The aim is to identify which of 11 crystals that contain phosphorus has a shear modulus of 50.4 GPa, to within 1.0 GPa. The shear modulus is calculated with PET-OMat-S in UPET, one candidate at a time.

The mean nearest-neighbour distance of each candidate is known from earlier calculations and is listed in the following table.

```
candidate,structure,mean nearest-neighbour distance (Å)
K4CuP2,R-3m,2.8421
Al3GaB2As4P2,Cm,2.2153
In4As3P,I-42m,2.6271
Al7InP4N4,Cm,2.0531
In5As3P2,R3m,2.6244
Be2Ge2AsP3,Pm,2.2409
Al2Ga3Sb3P2,Cm,2.4870
GaIn2Sb2P,Imm2,2.5998
Ni2AsP,C2/m,2.3211
Al5GaAs5P,Pmm2,2.4503
Ga4SbAs2P,Cm,2.4598
```

The choice of candidates draws on earlier results for crystals that contain phosphorus, which indicate that a larger mean nearest-neighbour distance mostly goes together with a lower shear modulus.

The search begins with Al2Ga3Sb3P2, for which the calculation gives 34.1 GPa. This value is too low, so a crystal with a smaller mean nearest-neighbour distance is considered next: Be2Ge2AsP3, whose mean nearest-neighbour distance is 2.2409 Å. It gives 53.1 GPa. The straight line defined by the last two results reaches the target at a mean nearest-neighbour distance of approximately 2.2759 Å. The next calculation is therefore made for Ni2AsP, whose mean nearest-neighbour distance of 2.3211 Å is closest, and gives 49.8 GPa. As this value is within the tolerance of the target, the search is concluded, and this crystal is the one sought.